The aim is to find the strain along [010] under uniaxial stress at which Si5GeN8 (Pm) attains a uniaxial stress of 10.36 GPa (tolerance 1.00 GPa). Calculations with PBEsol in VASP are used to answer this. Results can be obtained at -2.4, -1.2, +1.2 and +2.4 %. Intermediate or additional settings are not available.

A first calculation is made at -1.2 %, with the result -5.80 GPa. At this stage the result is too low. It is known that more stretching needs more tensile stress. The search therefore moves to +1.2 %, where the value is 5.49 GPa. From the last two runs, a linear estimate puts the target at approximately +2.2 %. The nearest setting that can be used is +2.4 %, which gives 10.61 GPa. The value is sufficiently close to the target of 10.36 GPa, and the search is complete after three runs.